Finding a crystal with a chosen shortest interatomic distance among crystals with the wurtzite structure

I searched 9 crystals with the wurtzite structure for a shortest interatomic distance of 2.161 Å, allowing 0.050 Å either way, calculating one candidate at a time with PBE in the unnamed plane-wave code.

The table below gives the known mean atomic mass of every candidate.

| candidate | mean atomic mass (u) |
|---|---|
| CdSe | 95.69 |
| BN | 12.41 |
| InN | 64.41 |
| AgI | 117.39 |
| GaN | 41.87 |
| AlN | 20.49 |
| BeO | 12.51 |
| MgTe | 75.95 |
| SiC | 20.05 |

The choice of candidates follows earlier results for crystals with the wurtzite structure: there, those whose mean atomic mass is higher mostly have a shortest interatomic distance that is larger as well.

1. I started with BN, whose shortest interatomic distance came out as 1.567 Å.
2. To bring the value up, I turned to a crystal with a higher mean atomic mass. That was InN, at 64.41 u, which gave 2.183 Å.

The value is close enough to 2.161 Å, so this crystal is the one I wanted, found after two runs.